To find a crystal among 13 films that contain titanium whose work function equals 4.775 eV within 0.040 eV, we calculated the work function candidate by candidate using PBEsol in VASP. The candidates and their mean nearest-neighbour distance, taken from earlier calculations, are summarised in the following table.

```
candidate         crystal structure                    film  mean nearest-neighbour distance (Å)
Ti2Ta2Nb2C3(001)               C2/m                   7.2 Å                                 2.11
TiNiSn(110)            half-Heusler                   8.3 Å                                 2.44
TiNbC2(10-10)                  R-3m                   4.5 Å                                 2.03
HfTiSiC(100)                 Pmn2_1                   7.6 Å                                 2.12
TiVCN(110)                   P4/mmm                  10.4 Å                                 2.02
TiW(010)                       Cmmm                   6.8 Å                                 2.68
TiAlCo2(110)                 P4/mmm                   6.2 Å                                 2.43
TiAl2Co(11-20)                  R3m                   8.5 Å                                 2.38
TiNiSi(010)                    Pnma                   7.3 Å                                 2.34
TiAlCoCu(110)                  P4mm                   4.0 Å                                 2.39
TiAl5AgW2(010)                 Fmm2                  13.5 Å                                 2.62
Ti3VSi2(100)                      –  10 Å, V at the surface                                 2.35
TiMoC(11-20)                   P3m1                   4.5 Å                                 2.02
```

Earlier results for films that contain titanium link a larger mean nearest-neighbour distance to a larger work function in most cases, and this tendency served as a guide in choosing among them.

We began with TiAl2Co(11-20), for which the calculation yields 3.582 eV.

This is below the target, so we turned to a crystal with a larger mean nearest-neighbour distance, namely TiAl5AgW2(010) (2.62 Å), which gives 4.489 eV.

As the value lies below the target, the search continued with TiW(010), which has a larger mean nearest-neighbour distance of 2.68 Å and gives 4.784 eV.

This candidate is accordingly the crystal in question, which brought the search to an end.